Finding the biaxial strain in the (0001) plane that gives Ba2HN (R-3m) a target density

For Ba2HN (R-3m), which biaxial strain in the (0001) plane brings the density to 5.118 g/cm³, within 0.007 g/cm³? Each trial is a PBEsol calculation in Quantum ESPRESSO. The available settings are -1, -0.5, 0, +0.5 and +1 %. There are no runs at any other setting.

At 0 %, the result is 5.178 g/cm³. The value so far is too high. Since stretching a crystal usually lowers its density, the next setting to try is +0.5 %, on the side that this points to. It gives 5.146 g/cm³. On a straight line through the last two results, the target sits at about +0.94 %. At +1 %, the nearest setting, we get 5.114 g/cm³. That is within the tolerance, so the search stops here.